### Adjusting the share of Zn replaced by Cu to reach a target lattice parameter c in ZnO (P4_2/mnm)

For ZnO (P4_2/mnm), we want to find the share of Zn replaced by Cu at which the lattice parameter c comes to 3.2435 Å, within 0.0040 Å. We answer this with calculations using PBEsol in GPAW. The settings available to us are limited to 0, 6.25, 12.5 and 25 %, so the search has to stay within these values.

The search starts at 25 %, where the result is 3.1692 Å. With 6.25 %, the next run gives 3.2212 Å. We chose this setting because the first run, made at one end of the range, gave a value that was too low, which leaves only the settings on one side. The last step went the right way but not far enough, so the next run is at 0 %, further on. It gives 3.2426 Å. This is within the tolerance, so we stop. In total the search needed three runs.